**Finding a suitable Debye temperature among crystals of space group Cm**

Among 9 crystals of space group Cm, the aim was to find one with a Debye temperature of 764 K, within 10 K. Each candidate was calculated separately with PET-OMAD-S in UPET.

The mean atomic mass of each candidate was already known and is listed in the following table.

```
candidate    mean atomic mass (u)
Sc3AlBN5                     24.3
Zn3CdTeSe2S                  78.3
InB5Sb5As                    71.0
GaInS3                       56.1
Al5BP6                       27.6
AlGaIn2Sb4                  101.7
K3NaAg8S6                    66.4
Al3In3AsP5                   54.6
Zr2TaNbN4                    64.0
```

The choice was guided by earlier results for crystals of space group Cm, in which a higher mean atomic mass was mostly found together with a lower Debye temperature.

1. The first calculation was for GaInS3, and the result was 281 K.
2. This was too low, so a crystal with a lower mean atomic mass was chosen next: Sc3AlBN5, whose mean atomic mass was 24.3 u. It gave 770 K.

Since this was close enough to 764 K, this crystal was the one looked for and the search ended after two runs.